The aim is to identify the biaxial strain in the (111) plane for which the minimum direct gap of AlN (rock salt) equals 7.3 eV to within 0.1 eV. This is addressed by calculations with GPAW 26.7.0 at the HSE06@PBE level. The geometries were not relaxed in these calculations but had been optimized earlier with PBEsol. The set of settings for which runs are possible is limited to -2, -1, 0, +1 and +2 %.

The first calculation, at 0 %, gives 7.1 eV.

With the value too low and the direction of change not yet known, a second setting, -1 %, is tried. This gives 7.3 eV.

This result meets the target within the tolerance. The search was accordingly concluded, two runs having been made in all.